## Which of the crystals that contain tantalum has the wanted formation energy

Search over 15 crystals that contain tantalum. Target formation energy: -2.5350 eV/atom within 0.1000 eV/atom. Each candidate is a separate SevenNet-0 calculation in SevenNet.

Table of mean nearest-neighbour distances, one per candidate, from earlier calculations:

| candidate | mean nearest-neighbour distance (Å) |
|---|---|
| TiTaCo2Rh2Ru2 (Pmmm) | 2.665 |
| ZrTaAlC3 (C2/m) | 2.220 |
| TaNb3C4 (Pm-3m) | 2.250 |
| ScTaO4 (P2_1/c) | 1.967 |
| LuTaSiGeO8 (I-4m2) | 1.779 |
| TaNb3O8 (Pmmm) | 2.027 |
| Ba2TaSbO6 (P4/mmm) | 2.246 |
| TiTa2 (P-3m1) | 2.791 |
| LaTaSn2O6 (Pmm2) | 2.049 |
| TiTaSi4 (Amm2) | 2.529 |
| TiTaPb2O6 (Fm-3m) | 2.187 |
| Hf4Ta2In5 (C2/c) | 2.926 |
| K2TaSbO6 (Fm-3m) | 2.175 |
| Sr2ScTaO6 (P4/mmm) | 2.152 |
| Ta2Sn2O7 (Fd-3m) | 2.097 |

Known trend for crystals that contain tantalum: mean nearest-neighbour distance and formation energy mostly rise together. The choice of candidates follows this.

The search starts with TaNb3C4, which gives -0.5579 eV/atom. That is too high. Next comes a crystal with a smaller mean nearest-neighbour distance: LuTaSiGeO8, at 1.779 Å. It gives -2.6957 eV/atom. Too low. So the next pick has a larger mean nearest-neighbour distance. TaNb3O8, with 2.027 Å, gives -2.5038 eV/atom. The target was -2.5350 eV/atom. This crystal meets it. No further candidates are needed.